### Volume per atom of SnC (P6_3mc) as a function of biaxial strain in the (11-20) plane

For SnC (P6_3mc), which biaxial strain in the (11-20) plane gives a volume per atom of 15.882 Å³ within 0.030 Å³? Calculations with PBEsol in GPAW 26.7.0 decide. Only the settings -2.4, -1.6, -0.8 and 0 % are available for calculation.

Starting at -2.4 %: 15.340 Å³. It is known that stretching a crystal usually gives it more volume. With the value too low, the search moves to -1.6 %, which gives 15.507 Å³. The linear estimate is about +0.20 %, and the nearest setting available is 0 %. It gives 15.864 Å³. The result lies within the tolerance around the target 15.882 Å³. The search stops after three runs.

Each run described above appears below, listed in the order it was made.

```
strain (%)	volume per atom (Å³)
-2.4	15.340
-1.6	15.507
0	15.864
```